## Screening crystals that contain magnesium for a desired volume per atom

The question considered here is which of 13 crystals that contain magnesium reaches a volume per atom of 20.89 Å³ to within 0.70 Å³. Calculations in CP2K with LDA address it, candidate by candidate. The table below gives the mean atomic mass of the candidates, known before the search begins.

| candidate | structure | mean atomic mass (u) |
|---|---|---|
| MgZn2CdSeS3 | Cm | 55.33 |
| Mg2Ge2As3P | C2 | 56.20 |
| MgSiAs2 | P3m1 | 50.56 |
| MgTe2 | R-3m | 93.17 |
| MgCo3C | Pm-3m | 42.62 |
| MgPbAsP | I2_12_12_1 | 84.35 |
| Mg4SnTe4Se | R3m | 80.53 |
| Mg2ZnCdS4 | I-42m | 44.33 |
| Mg3PbO4 | I4mm | 43.01 |
| Mg2ZnCuO4 | Pmmm | 30.19 |
| MgAg2C2O6 | R-3 | 32.73 |
| MgAl | R-3m | 25.64 |
| Mg3Zn2O5 | Immm | 28.37 |

Among crystals that contain magnesium, a higher mean atomic mass has generally been found to accompany a larger volume per atom in earlier results. The selection of candidates is guided accordingly. For MgSiAs2, the first crystal considered, the volume per atom comes out as 23.47 Å³. This value is too high, so a crystal with a lower mean atomic mass is considered next: Mg3PbO4, whose mean atomic mass is 43.01 u. It gives 16.05 Å³. The straight line defined by the last two results reaches the target at a mean atomic mass of approximately 47.93 u. The next calculation is therefore made for Mg2ZnCdS4, whose mean atomic mass of 44.33 u is closest, and gives 21.88 Å³. None of the untried candidates has a mean atomic mass between 43.01 u and 44.33 u, which is the range that the results and the guiding rule indicate for the wanted crystal. The search is therefore closed without a result. The nearest value obtained was 21.88 Å³, for Mg2ZnCdS4.